**Determination of the biaxial strain in the (010) plane at which NbVN2 (Pmma) attains a specified density**

The biaxial strain in the (010) plane at which the density of NbVN2 (Pmma) reaches 7.267 g/cm³, within 0.007 g/cm³, is sought. It is determined by calculations with MACE-MPA-0 in MACE. Only the settings 0, +0.5, +1 and +1.5 % can be used for runs.

At 0 %, a value of 7.308 g/cm³ is obtained. The current value being too high, the next setting is taken on the side indicated by the fact that stretching a crystal usually lowers its density. At +1 %, 7.214 g/cm³ is found.

On a straight line through the last two results the target lies near +0.44 %. This is approximated by +0.5 %, which gives 7.262 g/cm³. Agreement with the target within the tolerance is reached, and the search is closed, three runs having been made.